For ZrO2 (fluorite), we ask which pressure gives a minimum optical phonon frequency of 230 cm⁻¹, with a tolerance of 1 cm⁻¹, and answer it with PBE runs in the unnamed plane-wave code. Runs can be performed at 0, 2, 4 and 6 GPa, but not at any intermediate setting.

A first run at 0 GPa gives 220 cm⁻¹.

Our first choice was an extreme setting, and its result was too low. All remaining candidates therefore lie on one side, and 2 GPa comes next, with a result of 230 cm⁻¹.

This is within the tolerance, so the search ends here after two runs.